Reaching a target maximum gap near the Fermi level in CdTe (wurtzite) by adjusting the share of Cd replaced by Al

For CdTe (wurtzite), the aim is a maximum gap near the Fermi level of 0.260 eV, within 0.020 eV. The share of Cd replaced by Al is varied, and each setting is calculated with PBEsol in Quantum ESPRESSO. No settings other than 0, 5.56, 12.5 and 25 % can be run.

The initial run is made at 12.5 % and gives 0.602 eV. The target lies below this value. A second run at 0 % is needed to see which way the value moves. It returns 0.672 eV. The last change took the value further from the target. The setting is moved to the other side, to 25 %. The result is 0.259 eV. The target of 0.260 eV is thus met within the tolerance. The search ends after three runs.